Among 9 crystals of space group I4mm that contain silicon, one is sought whose mean nearest-neighbour distance lies within 0.010 Å of 2.356 Å. The mean nearest-neighbour distance is obtained candidate by candidate from SevenNet-0 calculations in SevenNet 0.13.0.

The known mean atomic masses of the candidates are as follows.

| candidate | mean atomic mass (u) |
|---|---|
| NiIrRuSi6 | 58 |
| LaRhSi3 | 65 |
| Ni3IrSi2Ge2 | 71 |
| TaSiGe | 94 |
| Co2Ni2RuSi10 | 41 |
| CoNiRuSi6 | 43 |
| W3MoSi7Ge | 76 |
| NiPdRuSi6 | 48 |
| Ta2V2Si4AsP3 | 62 |

For crystals of space group I4mm that contain silicon, earlier calculations indicate that the mean nearest-neighbour distance is mostly larger where the mean atomic mass is higher. The selection of candidates follows this trend.

The search begins with NiIrRuSi6, which gives 2.394 Å.

The value lies above the target, so NiPdRuSi6, whose mean atomic mass of 48 u is lower, is calculated next, giving 2.381 Å.

With the result above the target, CoNiRuSi6 follows, having a mean atomic mass of 43 u, which is lower. Its result is 2.351 Å.

That result is within the tolerance, and this crystal is therefore the one sought.